Adjusting pressure to reach a target lattice parameter c for Ge4Te3Se (Pm)

At which pressure does the lattice parameter c of Ge4Te3Se (Pm) reach 5.81 Å, within 0.01 Å? I answer this with HSE06 calculations in VASP 6.6.1. Calculations can be run at 0, 2, 4 and 6 GPa, but not at values in between or beyond these.

At 0 GPa, the first calculation yields 5.99 Å. At this point the result was too high. It is known that pressure usually shortens the lattice parameters, so the next run used 4 GPa and gave 5.81 Å. The search is complete after two runs, as the result falls within the tolerance.